Which biaxial strain in the (0001) plane gives ZnS (P6_3mc) the volume per atom I want

I wanted the biaxial strain in the (0001) plane at which ZnS (P6_3mc) has a volume per atom of 19.54 Å³, to within 0.04 Å³. To find it, I ran AM05 in SIESTA 5.4.2. Runs are possible at -1.6, -0.8, 0, +0.8 and +1.6 % and at no other settings.

At −0.8 % the result is 18.96 Å³. The result so far is too low. Since stretching a crystal usually gives it more volume, I moved to 0 %, which gives 19.16 Å³.

Drawing a straight line through the last two results puts the target near +1.52 %. So next is +1.6 %, giving 19.55 Å³. The target of 19.54 Å³ is met within the tolerance, and the search stops.